## Searching films with (11-20) faces for a target electron affinity

Here the question is which of 11 films with (11-20) faces gives an electron affinity of 3.486 eV. A deviation of 0.040 eV is allowed. The electron affinity is calculated candidate by candidate, using PBE+D3 in CP2K. The geometries were not relaxed in this step. They had been relaxed with PBEsol before.

Each candidate's band gap comes from an earlier calculation. The table gathers these values.

```
candidate,crystal structure,film,band gap (eV)
MgZnSe2(11-20),–,"8 Å, Se at the surface",2.3
Al2SbAs(11-20),P3m1,6.3 Å,0.5
Al2GaN3(11-20),P3m1,4.7 Å,1.5
AlInAsP(11-20),P3m1,6.1 Å,0.8
AlGaBi2(11-20),P3m1,8.9 Å,0.6
AlGa2As3(11-20),P3m1,6.0 Å,0.2
Zn2SeS(11-20),P3m1,7.8 Å,2.5
MgGeAsP(11-20),R3m,8.0 Å,0.4
Mg2ZnO3(11-20),P-3m1,6.0 Å,1.2
Si3GeSn2(11-20),P3m1,"4.1 Å, H-capped",2.0
GaIn4As2P3(11-20),R3m,8.3 Å,1.2
```

Earlier results cover films with (11-20) faces. In them, the electron affinity is mostly smaller where the band gap is larger. This helps decide which candidate to try.

The first candidate is AlInAsP(11-20). Its electron affinity comes out at 4.587 eV.

The value is too high. The next crystal, MgZnSe2(11-20), has a larger band gap: 2.3 eV. It gives 3.713 eV.

The result is above the target. A crystal with a larger band gap is needed. Zn2SeS(11-20) has a band gap of 2.5 eV, and it gives 3.499 eV.

This is the crystal we were looking for.